Calculations with SCAN in VASP were used to find the pressure that brought the volume per atom of SiGe (P-6m2) to 20.889 Å³, within 0.020 Å³. The runs were limited to 0, 0.5, 1, 1.5 and 2 GPa. No other settings were possible.

The series began at 0 GPa, with a result of 21.344 Å³. Since the value was too high and pressure lowers the volume per atom, the setting was moved to 1 GPa. That run gave 21.102 Å³. From a straight line through the last two points, the target lay at about 1.88 GPa. At 2 GPa, the nearest available setting, the result was 20.890 Å³. This result was close enough to the target of 20.889 Å³, within the tolerance, and the search was finished.